Which of 10 crystals that contain silicon has a maximum zone-centre phonon frequency without LO shift of 380.1 cm⁻¹, within 20.0 cm⁻¹, is determined by calculating the maximum zone-centre phonon frequency without LO shift of one candidate at a time with PBE+D3(BJ) in CP2K 2026.2.

Earlier calculations give the following values of volume per atom for the candidates.

```
candidate  structure  volume per atom (Å³)
Ca2Hg3Si        R-3m                23.197
SiGeO4          Cmmm                 8.770
Si3C             R3m                14.211
ZnSiN2           R3m                10.575
Ca2Si           Pnma                26.952
SiAsCl          Ima2                26.443
Si2GeC         P-4m2                14.923
SiS2        P4_2/nmc                20.294
CaIn2Si2        P4mm                27.359
ZnSiN2         P-6m2                11.607
```

Earlier results show that for crystals that contain silicon the maximum zone-centre phonon frequency without LO shift is mostly lower when the volume per atom is larger. The choice of candidates follows this trend.

The first candidate is SiGeO4, with a calculated maximum zone-centre phonon frequency without LO shift of 860.9 cm⁻¹. The result is too high. The next candidate therefore has a larger volume per atom: Ca2Hg3Si, at 23.197 Å³, which gives 234.2 cm⁻¹. A straight line through the last two results places the target at a volume per atom of about 19.838 Å³. Of the remaining candidates, SiS2 comes closest, at 20.294 Å³, and gives 650.6 cm⁻¹. The search ends without a match. Given the results so far and the rule that guided the search, the wanted crystal should have a volume per atom between 20.294 Å³ and 23.197 Å³, yet none of the untried candidates falls in that interval. The closest result was that of Ca2Hg3Si, at 234.2 cm⁻¹.